This section searches 11 crystals of space group I4mm for one with a Fermi velocity of 3.017 ×10⁵ m/s, to within 0.080 ×10⁵ m/s. Candidates are calculated one at a time with PBE in VASP. Earlier calculations give the volume per atom for each candidate, as shown in the following table.

| candidate | volume per atom (Å³) |
|---|---|
| CoNiCu | 11.253 |
| WSiGe | 14.552 |
| VWSi | 14.024 |
| CoCuRu | 12.248 |
| AlNiAg | 14.184 |
| AlCoRu | 12.787 |
| AlCoAg | 14.002 |
| NiCuRh | 12.505 |
| AlWBi | 18.937 |
| FeNiPt | 13.015 |
| AlCoNi | 11.622 |

The choice was guided by a trend seen in earlier results for crystals of space group I4mm, namely that a larger volume per atom mostly comes with a higher Fermi velocity. For AlWBi, the first candidate, the Fermi velocity is 4.047 ×10⁵ m/s. As this is above the target, the next candidate is WSiGe, whose volume per atom of 14.552 Å³ is smaller. Its calculation yields 4.773 ×10⁵ m/s. Against the rule of thumb, WSiGe lies further from the target than the previous candidate. Evidently the volume per atom is not all that counts, and further candidates are considered. With the result too high, CoCuRu is chosen next for its smaller volume per atom of 12.248 Å³. It gives 2.862 ×10⁵ m/s. By a linear estimate from the last two runs, the target lies at a volume per atom of about 12.435 Å³. The calculation for the nearest remaining candidate, NiCuRh with 12.505 Å³, gives 2.679 ×10⁵ m/s. With NiCuRh, the result moved in the direction opposite to the one suggested by the volume per atom. The rule of thumb is thus only approximate, and the search proceeds. With the result too low, AlCoRu is chosen next for its larger volume per atom of 12.787 Å³. It gives 2.992 ×10⁵ m/s. The search is complete with AlCoRu, which reaches 2.992 ×10⁵ m/s and so meets the target of 3.017 ×10⁵ m/s after five runs.